**Finding a target elastic constant C12 among crystals of space group P6_3mc that contain carbon**

We looked for a crystal among 9 crystals of space group P6_3mc that contain carbon whose elastic constant C12 is 91 GPa, within 2 GPa, calculating one candidate at a time using MACE-MPA-0+D3(BJ) in MACE.

Below, each candidate is listed with its mean nearest-neighbour distance as found in earlier calculations.

```
candidate  mean nearest-neighbour distance (Å)
YGaCO                                    2.054
TiSiC2                                   1.914
YAlCO                                    1.998
YInCO                                    2.238
YScCO                                    2.157
HfSiC2                                   1.973
NbInC2                                   2.082
NbTlC2                                   2.092
NbAlC2                                   2.023
```

Within crystals of space group P6_3mc that contain carbon, the mean nearest-neighbour distance and the elastic constant C12 have mostly moved in opposite directions in earlier results: a larger mean nearest-neighbour distance, a lower elastic constant C12. That helps decide where to look.

Starting with YAlCO, the calculated elastic constant C12 is 99 GPa.

Above the target, so the search turns to a larger mean nearest-neighbour distance. For NbAlC2, with a mean nearest-neighbour distance of 2.023 Å, the result is 113 GPa.

The result for NbAlC2 moved away from the target, against the rule of thumb, so the mean nearest-neighbour distance is not all that matters. The search continues. Since the value is too high, the next candidate should have a larger mean nearest-neighbour distance. That is NbInC2, at 2.082 Å, and it yields 92 GPa.

This crystal is the one we were looking for, so the search stops here.